Finding a crystal with a set mean nearest-neighbour distance among crystals of four elements

For 11 crystals of four elements, rev-vdW-DF2 calculations in CP2K 2026.2 determine the mean nearest-neighbour distance one crystal at a time until one matches 2.8043 Å within 0.0200 Å.

The following table gives the known mean atomic mass for all candidates.

| candidate | mean atomic mass (u) |
|---|---|
| TaMoSe3S (P3m1) | 90.98 |
| Al2In2SbP3 (Amm2) | 62.29 |
| Cd5HgSe3S3 (P3m1) | 91.31 |
| CoNiPt2Si4 (Pm) | 77.52 |
| Cd4AsPCl2 (Pm) | 78.30 |
| HfWMo2Se8 (Pmm2) | 98.83 |
| Ag2PbAsI (P3m1) | 124.95 |
| LiGeBO4 (I-4) | 22.05 |
| Al3InP3N (Pmm2) | 37.84 |
| HfTa3Si2Ge2 (Pm) | 115.35 |
| Cs2YCuCl6 (Fm-3m) | 63.10 |

This trend holds for crystals of four elements in earlier results: as the mean atomic mass gets higher, the mean nearest-neighbour distance mostly gets larger. It guides which candidate comes next.

First, we calculate HfTa3Si2Ge2 and obtain 2.5614 Å.

The result falls short of the target. We pick Ag2PbAsI, with a higher mean atomic mass of 124.95 u, and obtain 2.7924 Å.

Ag2PbAsI meets the target with 2.7924 Å, after two runs.